# Searching films that contain manganese for a wanted surface energy

The goal is a surface energy of 1.33 J/m², within 0.06 J/m². There are 12 films that contain manganese to choose from, and each is calculated with PBEsol in VASP 6.6.1 only when needed.

The table below lists the mean nearest-neighbour distance of every candidate, taken from earlier calculations.

| candidate | crystal structure | film | mean nearest-neighbour distance (Å) |
|---|---|---|---|
| MnNi3(111) | Cu3Au type | 4.0 Å | 2.4162 |
| MnCoNi2B2(110) | Fmm2 | 3.6 Å | 1.9561 |
| MnNi2Sb(110) | Heusler | 6.3 Å | 2.5202 |
| MnCoNi(11-20) | P3m1 | 3.6 Å | 2.3601 |
| MnFeNiPd(110) | P4mm | 5.7 Å | 2.4603 |
| Mn2Sb(100) | P4/nmm | 3.9 Å | 2.6285 |
| MnW(010) | Cmmm | 10.7 Å | 2.5433 |
| MnAlNi2(110) | Heusler | 4.0 Å | 2.4130 |
| MnNiSb(110) | half-Heusler | 6.2 Å | 2.4710 |
| CaMnZn2(100) | P4/nmm | 4.0 Å | 2.6703 |
| MnCu2Sn(001) | Cmcm | 6.5 Å | 2.6273 |
| MnNi2Sn(110) | Heusler | 6.3 Å | 2.5138 |

To pick the next candidate, we use a trend seen in earlier results for films that contain manganese: a larger mean nearest-neighbour distance mostly comes with a lower surface energy.

We start with MnNiSb(110). Its surface energy comes out as 1.44 J/m². Since the result is too high, we pick a crystal with a larger mean nearest-neighbour distance, namely MnNi2Sb(110) (2.5202 Å), and get 1.27 J/m². That is within the tolerance, so this crystal is the answer, found after two runs.